I need the strain along [1-100] under uniaxial stress at which Si2GeSn (P3m1) has a mean nearest-neighbour distance of 2.446 Å, with a tolerance of 0.001 Å. To find it I ran PBEsol calculations in the unnamed code at several settings. For this check, calculations are possible at -2.25, -1.5, -0.75 and 0 % only, and I cannot add intermediate settings.

At 0 % the result is 2.450 Å.

Status: the value is too high. From physics, stretching a crystal usually moves its atoms apart. I therefore ran −0.75 % next, which returned 2.446 Å. That is within tolerance, so I stopped there.